The aim here is to find the share of B replaced by Al at which BN (P-6m2) has a band gap of 3.252 eV, to within 0.070 eV, using rev-vdW-DF2 in CP2K 2026.2. Runs can be carried out at 0, 33.3, 50, 83.3 and 100 % but not in between or beyond these settings.

The search begins at 100 %, with a result of 1.831 eV. Next came 83.3 %, which gave 2.200 eV. It was chosen because the first run, made at the outermost setting, had produced a value that was too low, leaving only the settings on one side. A linear estimate from the last two results puts the target near 36 %. We therefore run at 33.3 %, the closest available setting, and obtain 3.228 eV. That is within the tolerance, so the search stops here.